Finding the share of Ta replaced by Nb that gives Ta2O5 (Cm) a chosen lattice parameter a

This page records a search for the share of Ta replaced by Nb at which the lattice parameter a of Ta2O5 (Cm) comes to 12.7630 Å, with a tolerance of 0.0060 Å. All runs use SevenNet-0+D3(BJ) in SevenNet 0.13.0. Any answer must be taken from the settings that can actually be run, which are 0, 16.7, 50, 83.3 and 100 %.

At 0 %, the first value obtained is 12.7302 Å. The first run used the setting at one end of the range, and its value came out too low. That leaves only the settings on one side, so 16.7 % is tried next. It gives 12.7658 Å. The target is reached at 16.7 %, with a value of 12.7658 Å. The search took two runs.